The question is which strain along [100] under uniaxial stress brings the density of Bi3SbTe6 (Pm) to 7.267 g/cm³, within 0.006 g/cm³. Calculations with r2SCAN+D3(BJ) in VASP answer it. Runs are possible only at -2.4, -1.2, 0, +1.2 and +2.4 %.

The search starts at 0 %. The result is 7.293 g/cm³. The value so far is too high. It is known that stretching a crystal usually lowers its density. This points to +1.2 %. The run there gave 7.265 g/cm³. The value falls inside the tolerance. The search took two runs in all. Between the runs, the value 7.267 g/cm³ would fall at roughly +1.11 %.